Here I looked for the biaxial strain in the (001) plane that gives IrWO5 (Amm2) an in-plane stress of 5.05 GPa, allowing a deviation of 1.00 GPa. All runs used r2SCAN in VASP 6.6.1. One thing to be aware of is that the setting cannot be varied freely. Runs are possible at -1.6, -0.8, +0.8 and +1.6 % and at no other values.

At -1.6 %, the starting point, the result is -10.63 GPa.

The current result is too low, and more stretching needs more tensile stress. Putting those two together, the next setting to try was +0.8 %. It gave 4.72 GPa.

The run at +0.8 % gives 4.72 GPa, which is within the tolerance. That makes two runs altogether.